Among 9 crystals of space group P1, a crystal with a minimum direct gap of 3.54 eV within 0.10 eV is sought. The candidates are calculated one after another with PBEsol in VASP. For all candidates the mean atomic mass is available beforehand, as given below.

| candidate | mean atomic mass (u) |
|---|---|
| ZnBe2Cd3O6 | 43.05 |
| ZnBe2Cd3Se6 | 74.54 |
| Te4Se5 | 100.58 |
| ZnBe2Cd3S6 | 51.08 |
| Cs4H4Se3SO16 | 37.88 |
| ZnBe2Cd3Te6 | 98.85 |
| Na2H6SeSO10 | 16.15 |
| Mg3Ti2ZnSi2O12 | 24.11 |
| ZnAg2HgAs2S6 | 68.66 |

Earlier results for crystals of space group P1 show that those with a higher mean atomic mass mostly have a smaller minimum direct gap. This trend was used to guide the choice of candidates.

The first crystal examined is ZnBe2Cd3S6, and its minimum direct gap is 1.92 eV.

To raise the result, a crystal with a lower mean atomic mass is selected: Na2H6SeSO10 (16.15 u). Its calculation yields 3.93 eV.

A straight-line estimate through the latest two results gives a mean atomic mass of about 22.93 u. Of the candidates not yet calculated, Mg3Ti2ZnSi2O12 lies nearest, at 24.11 u, and yields 3.55 eV.

The target of 3.54 eV is reached within the tolerance, and the search was completed after three runs with this crystal.